Finding a crystal with a set surface energy among films with (100) faces that contain tin

Of 10 films with (100) faces that contain tin, we looked for one with a surface energy of 0.889 J/m² to within 0.030 J/m², calculating the surface energy with PET-OMat-S in UPET for one candidate at a time.

The table below lists the mean nearest-neighbour distance of each candidate from earlier calculations.

| candidate | crystal structure | film | mean nearest-neighbour distance (Å) |
|---|---|---|---|
| BaSn2PbO6(100) | I-42m | 8.8 Å | 2.155 |
| Mg2Cu2SnSb(100) | Pmn2_1 | 4.3 Å | 2.582 |
| LaCu2Sn2(100) | P4/nmm | 6.7 Å | 2.729 |
| HfSnO4(100) | Cmmm | 10.3 Å | 2.037 |
| La2Ni2Sn(100) | P4/mbm | 7.5 Å | 2.636 |
| Sn(100) | I4_1/amd | 5.9 Å | 2.990 |
| Cu2SnTe3(100) | Imm2 | 4.3 Å | 2.572 |
| SnPb2Te2Se(100) | Imm2 | 8.9 Å | 2.939 |
| Ni2CuSn(100) | Ama2 | 6.4 Å | 2.565 |
| SnPb4Se5(100) | I4/mmm | 4.3 Å | 2.847 |

Among films with (100) faces that contain tin, earlier results had shown that the surface energy was mostly lower where the mean nearest-neighbour distance was larger. We used this to pick candidates.

The first candidate was Cu2SnTe3(100), with a surface energy of 0.273 J/m². Too low: the next choice was HfSnO4(100), whose mean nearest-neighbour distance was smaller at 2.037 Å. The result was 0.982 J/m². The linear estimate pointed to a mean nearest-neighbour distance of about 2.107 Å. Among the remaining candidates, BaSn2PbO6(100) was nearest with 2.155 Å, and it gave 0.912 J/m². This crystal was the one sought, which ended the search.